Which of 10 films that contain tellurium has an ionisation energy of 5.54 eV? A deviation of up to 0.04 eV is accepted. The ionisation energy is computed with r2SCAN in the unnamed code, for one crystal after another. Each candidate has a band gap from earlier calculations. These values are collected in the following table.

```
candidate          crystal structure                     film  band gap (eV)
MgZnTe2(110)                       –  11 Å, Te at the surface           2.54
ZnCd2Te3(100)                   Imm2                    6.7 Å           1.99
HgTe(110)                zinc blende                    6.9 Å           0.99
PbTe(11-20)                NiAs type                   13.5 Å           0.81
Zn5Te4Se(11-20)                  R3m                    4.2 Å           2.88
CdPb4Te5(110)                   I4/m                    7.1 Å           1.17
ZnCdTe2(010)                      Cm                    8.8 Å           2.04
ThBaTe4(110)                    C2/m                   11.4 Å           1.50
ZnBe3Te2S2(11-20)                R3m                    9.6 Å           2.18
Ag2SiTe3(010)                 Cmc2_1                    3.8 Å           1.46
```

In earlier results for films that contain tellurium, the band gap and the ionisation energy mostly rise together. Candidates with a larger band gap are therefore expected to have a higher ionisation energy. This guides the choice.

The search begins with ThBaTe4(110), which gives an ionisation energy of 5.08 eV. This result is too low. The next candidate therefore has a larger band gap. It is ZnBe3Te2S2(11-20), with a band gap of 2.18 eV. Its result is 5.60 eV. The linear estimate through the last two points is a band gap of about 2.10 eV. No remaining candidate matches it exactly. ZnCdTe2(010) is nearest, at 2.04 eV, and gives 5.51 eV. The sought crystal has been found. No further candidates are checked.